### Share of Sc replaced by In as a control parameter for the lattice parameter c of Sc3AlN4 (Pmmm)

The share of Sc replaced by In at which the lattice parameter c of Sc3AlN4 (Pmmm) reaches 6.370 Å, within 0.010 Å, was determined from MACE-MPA-0 calculations performed with MACE 0.3.16. The available settings are restricted to 0, 33.3, 66.7 and 100 %.

A first run at 33.3 % gave 6.335 Å.

The value was too low. To establish the direction of the change, a further run was carried out at 100 %, which gave 6.491 Å.

As the results at 33.3 % and 100 % enclose the target, the next calculation was carried out at 66.7 %, which gave 6.370 Å.

Agreement within the tolerance was thereby reached after three runs, and the search was ended.